Among 13 crystals of two elements, one with a density of 5.28 g/cm³ (tolerance 0.50 g/cm³) is sought. Each candidate is calculated in turn at the PET-OMAD-S level in UPET 0.3.1. Known values of the mean atomic mass for all candidates are given in the following table.

| candidate | structure | mean atomic mass (u) |
|---|---|---|
| WP | I4_1md | 107.41 |
| Zr2Ir | I4/mcm | 124.89 |
| ZnRe2 | I4/mmm | 145.93 |
| Zr3Hg | Pm-3n | 118.57 |
| VW | Fd-3m | 117.39 |
| AlSb | R-3m | 74.37 |
| PtIr3 | P-6m2 | 192.94 |
| Mg3Ru2 | P4_132 | 55.01 |
| Cu3Se2 | P4mm | 69.72 |
| NaN3 | R-3m | 16.25 |
| TiB2 | P6/mmm | 23.16 |
| AlSb | wurtzite | 74.37 |
| Zr5Be | R32 | 77.52 |

In earlier results for crystals of two elements, mean atomic mass and density mostly increase together. Candidates are chosen accordingly. The search starts with Zr2Ir, which gives 10.56 g/cm³. Since the value is above the target, Zr5Be is chosen next for its lower mean atomic mass of 77.52 u. It yields 6.34 g/cm³. Fitting a straight line to the last two points, the target corresponds to a mean atomic mass near 65.62 u. Cu3Se2, at 69.72 u, is the nearest candidate left and yields 7.19 g/cm³. Contrary to expectation, Cu3Se2 lies further from the target. Factors other than the mean atomic mass evidently matter, and the search goes on. Since the value is above the target, TiB2 is chosen next for its lower mean atomic mass of 23.16 u. It yields 4.59 g/cm³. Since the value is below the target, Mg3Ru2 is chosen next for its higher mean atomic mass of 55.01 u. It yields 5.61 g/cm³. With this result the target of 5.28 g/cm³ is met. This is the crystal sought.